Locating the biaxial strain in the (0001) plane at which SiSnC2 (P3m1) attains a given band gap

The biaxial strain in the (0001) plane at which the band gap of SiSnC2 (P3m1) attains 3.421 eV, within 0.020 eV, was located by means of PBEsol0 calculations in PySCF. Structural relaxation had been performed separately, using PBEsol, before the properties were calculated. Runs are available at -2.25, -1.5, -0.75 and 0 % and at no other settings.

At −1.5 %, the initial run gave a value of 3.149 eV. With the value too low and only one run available, the direction was uncertain, so a second calculation was carried out at −2.25 %. It gave 2.994 eV. A linear estimate based on the last two runs places the target near −0.18 %. We therefore calculated at 0 %, the closest available setting, and obtained 3.434 eV. The result is within the tolerance, and no further runs were needed. In total the search took three runs.